# Finding the biaxial strain in the (001) plane that gives ScIn3N4 (Pm-3m) its wanted mean nearest-neighbour distance

We ask at which biaxial strain in the (001) plane the mean nearest-neighbour distance of ScIn3N4 (Pm-3m) reaches 2.31 Å, within 0.01 Å, and answer this with calculations using PBE in SIESTA 5.4.2. We restrict the runs to -4.5, -3, -1.5 and 0 %, and no intermediate settings are computed.

We begin at 0 % and obtain 2.35 Å. The current result is too high, and stretching a crystal usually moves its atoms apart. The next run therefore uses -1.5 % and yields 2.31 Å. With this result inside the tolerance, the search concludes.